The task is to find the strain along [010] under uniaxial stress at which Ge4SN4O (Cm) has a band gap of 2.70 eV. A result within 0.01 eV counts. We use PBE+D3 in CP2K 2026.2. Before these calculations, each structure was relaxed with LDA. Keep in mind that we cannot pick any setting we like. Runs exist for -2, -1, 0, +1 and +2 % and nothing else.

We start at 0 %. The result is 2.77 eV. Too high. We need a second point to see which way the value moves. At +2 % it is 2.64 eV.

Draw a straight line through the last two runs. It reaches the target at about +1.1 %. The nearest available setting is +1 %. It gives 2.71 eV. This is close enough to the target of 2.70 eV. We stop here.

All runs are collected in the following table. They appear in the order in which they were done.

| strain (%) | band gap (eV) |
|---|---|
| 0 | 2.77 |
| 2 | 2.64 |
| 1 | 2.71 |